## Crystals that contain cadmium selected by their minimum direct gap

We ask which of 13 crystals that contain cadmium has a minimum direct gap of 3.14 eV, within 0.07 eV. The minimum direct gap is calculated with PBEsol+D3 in SIESTA, one candidate at a time. The structures used here had previously been relaxed with PBEsol.

We start from the mean atomic mass of the candidates, which is known and listed here.

| candidate | structure | mean atomic mass (u) |
|---|---|---|
| Zn6Cd2SeS7 | P3m1 | 57.53 |
| Cd7HgSe8 | Cm | 101.20 |
| MgZn2Cd3Te6 | P3m1 | 104.82 |
| Cd7HgS8 | Cm | 77.75 |
| MgCdHgSe3 | P3m1 | 95.70 |
| Al2CdSe4 | I-4 | 68.89 |
| Cd5Te3Se2 | I-4m2 | 110.28 |
| AlInCdO4 | R3m | 45.46 |
| CdSe2O5 | C2/c | 43.79 |
| MgCdHgTe3 | P3m1 | 120.02 |
| MgCdSn2O6 | R3 | 47.01 |
| Zn2CdSe2S | P3m1 | 72.20 |
| MgZnCd2S4 | Cm | 55.34 |

For crystals that contain cadmium, earlier results indicate that the minimum direct gap is mostly smaller where the mean atomic mass is higher. This relation helps in choosing which candidate to try.

A first calculation on Cd5Te3Se2 yields 0.58 eV.

This is too low, so a crystal with a lower mean atomic mass is chosen next: CdSe2O5, with a mean atomic mass of 43.79 u. It gives 3.14 eV.

The search thus ends with this crystal, which matches the target of 3.14 eV within the tolerance. In total it took two runs.